Here we search for the pressure that gives Mg5ZnO6 (P31m) a density of 3.25 g/cm³, within 0.03 g/cm³. Each run is a calculation with rigid-ion Morse in LAMMPS. Only the settings 0, 10, 15 and 20 GPa can be used for the runs, so we have to pick from this list.

We start at 15 GPa and get 3.81 g/cm³. The current result is too high. We can use what we know, namely that pressure raises the density, to pick 0 GPa as the next setting. It gives 3.26 g/cm³. That is close enough to the target of 3.25 g/cm³, so the search stops here after two runs.